Among 11 films with (010) faces that contain oxygen, we seek one with an ionisation energy of 7.01 eV within 0.10 eV. The ionisation energy is calculated for one candidate at a time with PBE in VASP.

Previously calculated values of the band gap are available for all candidates and are reported in the table that follows.

```
candidate       crystal structure    film  band gap (eV)
Sr2CuO3(010)                 Immm   8.0 Å          0.569
Sr2ZnWO6(010)              P2_1/c  11.4 Å          2.191
MgZn3O4(010)                   Cm   6.6 Å          1.780
Zn2SnO4(010)                 Pbam   9.7 Å          1.329
Cd2SnO4(010)                 Pbam  10.1 Å          0.660
TaAlN2O(010)                   Cc  12.2 Å          1.318
LuTaO4(010)                    Pc  15.3 Å          3.785
Mg2ZnO3(010)                 Immm   8.6 Å          2.376
TiZnO3(010)                Pna2_1   7.6 Å          2.898
HfVO4(010)                     Pc   9.9 Å          0.161
Ga2SiGeO7(010)                 Cm   4.1 Å          0.557
```

As earlier results for films with (010) faces that contain oxygen show, candidates whose band gap is larger usually have an ionisation energy that is higher as well. The search is steered by this trend.

Calculation of the ionisation energy of Mg2ZnO3(010), the first candidate, gives 5.03 eV.

This result is too low, so a crystal with a larger band gap is chosen next: LuTaO4(010), with a band gap of 3.785 eV. It gives 7.40 eV.

This result is too high, so a crystal with a smaller band gap is chosen next: TiZnO3(010), with a band gap of 2.898 eV. It gives 7.07 eV.

Accordingly, this is the crystal in question, and the search ends here.